**Finding the right electron affinity among films that contain strontium**

Which of 12 films that contain strontium has an electron affinity of 1.547 eV, to within 0.080 eV? To find out, the electron affinity is calculated for one candidate at a time with r2SCAN in GPAW 26.7.0. The band gap of every candidate is known from earlier calculations and is listed here.

| candidate | crystal structure | film | band gap (eV) |
|---|---|---|---|
| SrSnTe2(001) | – | 13 Å, Sn at the surface | 0.9 |
| Sr2TiSnO6(100) | P4/mbm | 11.3 Å | 3.0 |
| SrF2(111) | fluorite | 6.6 Å | 7.2 |
| Sr3As4(010) | Fdd2 | 4.4 Å | 1.3 |
| SrCaTi2O6(100) | I-42m | 10.8 Å | 3.0 |
| Sr2HfSnO6(100) | I4/m | 11.4 Å | 3.3 |
| SrSO3(010) | P2_1/m | 10.5 Å | 4.5 |
| SrS(001) | rock salt | 14.9 Å | 3.0 |
| SrZrO3(100) | Pnma | 8.7 Å | 4.1 |
| SrH2(110) | fluorite | 8.3 Å | 2.1 |
| SrAgSF(100) | P4/nmm | 8.1 Å | 1.2 |
| SrBrF(100) | P4/nmm | 4.2 Å | 5.5 |

Earlier results for films that contain strontium show that those with a larger band gap mostly have a smaller electron affinity, which helps to guide the choice. The first candidate is Sr3As4(010), with an electron affinity of 2.175 eV. The last result is too high. Going to a larger band gap means SrH2(110), with 2.1 eV, and its result is 1.553 eV. This crystal is the one the search set out to find.